# Tuning the shear modulus of AlGaInAs3 (Pm) by share of As replaced by Sb

The goal is a shear modulus of 29 GPa for AlGaInAs3 (Pm), within 1 GPa. We vary the share of As replaced by Sb and calculate with PET-OMat-S+D3(BJ) in UPET 0.3.1. Calculations are available only at 0, 33.3, 66.7, 83.3 and 100 %.

A first run at 100 % yields 24 GPa.

The search began at an end of the available settings. That result falls short of the target. The next candidate is 66.7 %, on the only side left. It yields 26 GPa.

The direction is right. The step was not large enough, so we continue to 33.3 %. It gives 29 GPa.

This is within the tolerance of the target, so the search stops.